I looked for the biaxial strain in the (001) plane that gives ZnGa4CdO8 (C2/m) a strain normal to the plane of -0.47 %, allowing 0.09 % either way. The calculations use SevenNet-0 in SevenNet. The available runs cover -1, -0.5, +0.5 and +1 % and nothing in between.

The first run, at -1 %, gives 0.88 %. With the value too high, I used what is known from physics: a crystal that is stretched in a plane usually gets thinner across it. That pointed me to +0.5 %, and the run gave -0.44 %. This result meets the target within the tolerance, and two runs were enough.